Which of 14 crystals of three elements has an electronic permittivity of 9.058, within 0.300? The electronic permittivity is calculated with PBE in VASP 6.6.1, one candidate at a time. Structural relaxation preceded these calculations and used PBEsol. From earlier calculations, the candidates have the following values of band gap:

```
candidate,structure,band gap (eV)
Al2CS,P3m1,1.636
TaCu3Te4,P-43m,1.056
KMgF3,cubic perovskite,7.308
YInO3,R3c,2.751
Rb2SnCl6,Fm-3m,2.506
SrCaF4,P4/nmm,7.122
Na4Br3Cl,Pm-3m,4.406
MgSiN2,Pna2_1,4.125
NaLiCl2,P4/mmm,5.650
Na2BrCl,P4/mmm,4.609
ScGaN2,R-3m,1.439
MgSiN2,I-42d,3.496
GaAlN2,P4/mmm,1.130
Sc2GaN3,P-3m1,0.775
```

For crystals of three elements, earlier results link a larger band gap to a lower electronic permittivity in most cases. The choice of the next candidate follows this trend.

Starting with SrCaF4, the result is 2.276. The value is too low. With a smaller band gap of 1.636 eV, Al2CS is next and gives 7.113. Since the value lies below the target, Sc2GaN3 is chosen next for its smaller band gap of 0.775 eV. It yields 9.598. A straight line through the two latest results gives about 0.962 eV for the band gap. The nearest candidate left, TaCu3Te4 at 1.056 eV, gives 10.030. The result for TaCu3Te4 moved away from the target, against the rule of thumb, so the band gap is not all that counts. Since the value lies above the target, ScGaN2 is chosen next for its larger band gap of 1.439 eV. It yields 8.857. This is the crystal that was looked for, and the search stops here.